Matching a wanted entropy at 298 K within crystals that contain beryllium

Out of 12 crystals that contain beryllium, which has an entropy at 298 K of 24.6 J/(K·mol of atoms), within 0.6 J/(K·mol of atoms)? I computed candidates one after another with PBEsol in VASP. Each candidate's mean nearest-neighbour distance, from earlier calculations:

```
candidate           mean nearest-neighbour distance (Å)
Be4TeS3 (P-43m)                                   2.163
Be2GeSnP4 (I-4)                                   2.225
BeSe (zinc blende)                                2.223
BeHgS2 (R3m)                                      2.193
Zn3BeTe4 (P-43m)                                  2.522
ZnBeS2 (P3m1)                                     2.156
BeAlNi2 (Heusler)                                 2.376
Be2CdS3 (I-4m2)                                   2.183
Be3CdTe4 (P-43m)                                  2.505
Be4Te3Se (P-43m)                                  2.329
ZnBeTe2 (P-4m2)                                   2.496
MgZnBeTe3 (P3m1)                                  2.557
```

For crystals that contain beryllium, previous calculations show mean nearest-neighbour distance and entropy at 298 K mostly rising together: a larger mean nearest-neighbour distance, a higher entropy at 298 K. The choice follows from that.

1. MgZnBeTe3 goes first and gives an entropy at 298 K of 36.0 J/(K·mol of atoms).
2. Since the value is too high, the next candidate is Be2GeSnP4, whose mean nearest-neighbour distance is smaller (2.225 Å). Result: 21.4 J/(K·mol of atoms).
3. A linear estimate from the last two points gives a mean nearest-neighbour distance of about 2.298 Å. Be4Te3Se (2.329 Å) is nearest and gives 25.3 J/(K·mol of atoms).

The search stops here with no candidate found. Both the data so far and the guiding rule point to a mean nearest-neighbour distance between 2.225 Å and 2.329 Å. No untried crystal has one in that range. The closest after three runs was the value for Be4Te3Se, 25.3 J/(K·mol of atoms).